Matching a chosen effective hole mass within a set of crystals of four elements

This search goes through 9 crystals of four elements looking for an effective hole mass of 1.707 mₑ within 0.060 mₑ. The effective hole mass of each candidate comes from a separate PBEsol calculation in SIESTA 5.4.2. From earlier calculations, the minimum direct gap of every candidate is already known:

| candidate | structure | minimum direct gap (eV) |
|---|---|---|
| Ga2InBN4 | Cm | 1.1 |
| Zn3Cd2Se2S3 | R3m | 1.3 |
| ScAl2InN4 | P4mm | 0.7 |
| Be4CdSe4S | Imm2 | 2.8 |
| LiSn2BiO6 | R3 | 2.3 |
| Lu2ScGaS6 | P-6m2 | 0.6 |
| Bi2SeCl2O | P-4m2 | 1.4 |
| Al2GaSbAs2 | I-4m2 | 0.9 |
| Hf2SnPb3O9 | P4/mmm | 2.4 |

For crystals of four elements, earlier calculations suggest that minimum direct gap and effective hole mass tend to rise together. The choice of the next candidate follows this trend. For Lu2ScGaS6, the first candidate, we get 0.273 mₑ. Since we fell short, the next choice is Hf2SnPb3O9, with a larger minimum direct gap of 2.4 eV. Its result is 1.671 mₑ. This crystal meets the target within the tolerance. The search took two runs in total.